## Matching a target minimum direct gap within a set of crystals that contain potassium

The 10 candidates are crystals that contain potassium, and the aim is a minimum direct gap of 1.3 eV within 0.2 eV. Calculations use G0W0@PBE in VASP 6.6.1, one candidate per run. Relaxation of the structures was done earlier, with r2SCAN, a different method.

The mean atomic mass of each candidate is already known and is listed below.

```
candidate	structure	mean atomic mass (u)
KZnF3	cubic perovskite	32
KClO3	R3m	25
KNO3	R3m	20
K2Te	antifluorite	69
KNa2CuO2	I4mm	30
KCaF3	cubic perovskite	27
K3Sb	Fm-3m	60
K2PdCl4	P4/mmm	47
KCdCO3F	P-6m2	33
KBr	rock salt	60
```

Earlier results for crystals that contain potassium show that those with a higher mean atomic mass mostly have a smaller minimum direct gap. This was used to guide the choice.

The first candidate is KClO3, with a minimum direct gap of 8.6 eV.

The result is too high, so a crystal with a higher mean atomic mass is taken next: K3Sb, with 60 u. It gives 1.4 eV.

This crystal is the one sought, and the search ends.